Reaching a target band gap in Na2S (antifluorite) by varying the pressure

The aim is to find the pressure at which the band gap of Na2S (antifluorite) reaches 2.616 eV, within 0.030 eV. Calculations with PBEsol in GPAW are used to answer this. Runs can be performed at 0, 2, 4 and 8 GPa, and at no settings in between.

Starting from 0 GPa, the first result is 2.434 eV. The opening run sat at one end of the available settings, and the value it produced was too low. The remaining candidates all lie on one side, so 4 GPa comes next. Its result is 2.794 eV. A linear estimate from the last two results places the target near 2.0 GPa, so the next run is at 2 GPa, the closest available setting. It yields 2.629 eV. This meets the target of 2.616 eV within the tolerance, so the search stops after three runs.